Among 10 films that contain nitrogen, we seek one whose electron affinity is 4.453 eV, within 0.100 eV. Calculations with PW91 in SIESTA check the candidates one at a time. Earlier calculations give the band gap of each candidate. The table lists them.

```
candidate            crystal structure                    film  band gap (eV)
In2PN(11-20)                      P3m1                   9.7 Å          0.358
LaVN2F2(110)                      Imma                   8.0 Å          1.448
LaCuNCl(11-20)                     R3m                   8.0 Å          1.902
Al2PN(11-20)                       R3m                   5.2 Å          0.838
Ga5In3Bi2N10(11-20)                  –  8 Å, Bi at the surface          1.490
Al2Ga5In3N10(11-20)                  –  8 Å, Al at the surface          1.053
Li2SnN2(10-11)                   P-3m1                   5.1 Å          1.005
Li2HfN2(10-11)                   P-3m1                  10.0 Å          1.118
Sc2Ga5In3N10(11-20)                  –  8 Å, Sc at the surface          1.379
GaN(001)                             –  8 Å, Ga at the surface          0.156
```

Earlier results for films that contain nitrogen show a pattern. Those with a larger band gap mostly have a smaller electron affinity. This guides the choice of the next candidate.

The search begins with Li2SnN2(10-11). The calculation gives 2.701 eV.

The result is below the target. We turn to a crystal with a smaller band gap: GaN(001), at 0.156 eV. Its result is 4.441 eV.

So the search has found its crystal. It took two runs.